# The transverse speed of sound of crystals of four elements: locating a target value

The task is to find, among 13 crystals of four elements, a crystal whose transverse speed of sound is 3.674 km/s. A deviation of 0.100 km/s is allowed. The calculations use SOGGA in VASP, one crystal after another.

The table lists the mean nearest-neighbour distance for each candidate. These values come from earlier calculations.

| candidate | structure | mean nearest-neighbour distance (Å) |
|---|---|---|
| YSc2InN4 | P4/mmm | 2.3093 |
| Zr2SiGeO8 | I-4m2 | 1.7618 |
| Hf2SiGeO8 | I-4m2 | 1.7569 |
| Mg2AlCuSe4 | I-42m | 2.4424 |
| Mg2GaAgSe4 | I-42m | 2.4711 |
| InAgTeSe | I2_12_12_1 | 2.6427 |
| Al4SeC2S | I-4 | 2.0744 |
| MgZn2SeS2 | I-4m2 | 2.3664 |
| NaGa2AgSe4 | I-4 | 2.4779 |
| CuAgSi4P6 | Cm | 2.2387 |
| In4SeC2S | I-4 | 2.2855 |
| Zn2BeSeS2 | I-4m2 | 2.2445 |
| Ti2Co3PtIr2 | C2/m | 2.5992 |

Among crystals of four elements, a larger mean nearest-neighbour distance mostly goes with a lower transverse speed of sound. This is known from earlier results, and it guides our choice.

The first candidate is NaGa2AgSe4. Its transverse speed of sound comes out as 1.473 km/s. This is too low. So we pick a crystal with a smaller mean nearest-neighbour distance: Al4SeC2S, with 2.0744 Å. It gives 4.403 km/s. Draw a straight line through the last two points. It meets the target near a mean nearest-neighbour distance of 2.1748 Å. The closest remaining candidate is CuAgSi4P6 (2.2387 Å). The result is 3.609 km/s. The search ends here, since this crystal is the one we looked for.